### Selection of crystals of three elements by Young's modulus

Which of 8 crystals of three elements has a Young's modulus of 55.44 GPa, within 1.00 GPa? The Young's modulus is calculated for one candidate at a time with PBE+D4 in CP2K.

The volumes per atom of the candidates come from earlier calculations. They are as follows.

| candidate | structure | volume per atom (Å³) |
|---|---|---|
| Al4BiSb3 | P-4m2 | 30.02 |
| La2Se2S | P-6m2 | 34.43 |
| In2PN | Pmc2_1 | 20.39 |
| In3AsP2 | Imm2 | 26.73 |
| InSbSe3 | R3m | 25.88 |
| GaInSe2 | P-6m2 | 26.80 |
| Cd2SeS | P-4m2 | 27.24 |
| BaLiCl3 | cubic perovskite | 22.86 |

Within crystals of three elements, the Young's modulus is mostly lower where the volume per atom is larger. Earlier results show this trend. It guides which candidate comes next.

Starting with Cd2SeS gives 40.40 GPa.

The value falls short. Moving to a smaller volume per atom, the next candidate is InSbSe3 (25.88 Å³). It gives 47.55 GPa.

The last two points, joined by a straight line, reach the target near a volume per atom of 24.38 Å³. BaLiCl3 is the nearest candidate left (22.86 Å³). It gives 55.67 GPa.

This crystal is the match. The search took three runs.